Matching of a target band gap within a set of crystals of four elements

Calculations with optB88-vdW in Quantum ESPRESSO are used to find, among 11 crystals of four elements, a crystal whose band gap equals 2.75 eV to within 0.09 eV. Only one candidate is calculated at a time. The crystal structures were relaxed beforehand with PBEsol.

The candidates are listed below together with their mean atomic masses, which are known in advance.

```
candidate    structure  mean atomic mass (u)
Sr2ZrTiO6         I4/m                 41.03
BaSrHN              Cm                 59.99
ScInTe2Se         P2/m                 98.79
GeSn4Te4Se         R3m                113.68
Ba2Ag2BiP        P-6m2                121.73
Ga5SbAs2N2          P1                 64.82
Mg2Zn2TeSe3        R3m                 67.99
Al2CdTe2Se2       Ama2                 82.79
Cd3TeSeS          Pmm2                 95.98
CdPbTeSe          P3m1                131.55
Ba2ZnMoO6        Fm-3m                 53.20
```

Earlier results for crystals of four elements show that those with a higher mean atomic mass mostly have a smaller band gap. This was used to guide the choice of candidates.

1. The calculation for GeSn4Te4Se, chosen as the first candidate, gives 0.19 eV.
2. As the value falls short of the target, a candidate with a lower mean atomic mass is chosen, namely Ba2ZnMoO6 (53.20 u), which yields 2.28 eV.
3. This result is too low, so a crystal with a lower mean atomic mass is taken next: Sr2ZrTiO6, with a mean atomic mass of 41.03 u. It gives 2.75 eV.

This crystal is thus the one sought, and no further candidates were calculated. In total, three runs were made.